### Finding a crystal with a given formation energy among crystals of space group P-6m2 that contain sulfur

The question was which of 13 crystals of space group P-6m2 that contain sulfur reaches a formation energy of -1.2599 eV/atom within 0.0300 eV/atom, and we answered it by calculating one candidate at a time with rev-vdW-DF2 in VASP. The table gives the known mean atomic mass of every candidate.

| candidate | mean atomic mass (u) |
|---|---|
| Ga2SeSO | 53.30 |
| V2WMoS8 | 53.18 |
| NbMoSe2S2 | 68.49 |
| Nb2WMoS8 | 60.17 |
| W2MoSnS8 | 69.90 |
| Mn2SeSO | 47.38 |
| TiNbS4 | 44.84 |
| VWTe2S2 | 92.35 |
| CrMoS4 | 46.03 |
| Ti2WS6 | 52.44 |
| ZnPbS2 | 84.17 |
| CdPbS2 | 95.93 |
| TaNbS4 | 67.02 |

The choice is guided by earlier results for crystals of space group P-6m2 that contain sulfur, in which a higher mean atomic mass mostly came with a higher formation energy. The search began with CrMoS4, with a result of -0.9228 eV/atom. Too high, so a lower mean atomic mass was needed next. TiNbS4, with a mean atomic mass of 44.84 u, yields -1.2671 eV/atom. With this the target of -1.2599 eV/atom is met within the tolerance, and this crystal is the answer.